### Finding the pressure that gives HfNiSi (half-Heusler) a chosen density

For HfNiSi (half-Heusler), we look for the pressure that gives a density of 10.09 g/cm³, to within 0.04 g/cm³. Each run is an r2SCAN calculation in VASP 6.6.1. We can carry out runs at 0, 4, 8 and 16 GPa and at no other settings.

The search opens with a run at 0 GPa, which gives 9.31 g/cm³. So far the value is too low. Physics gives a clear hint here: pressure raises the density. Following that hint, we move to 8 GPa and obtain 9.72 g/cm³. By a straight-line estimate from the two latest runs, we need about 15.2 GPa. The closest setting is 16 GPa, which gives 10.09 g/cm³. This result lies within the tolerance, which completes the search.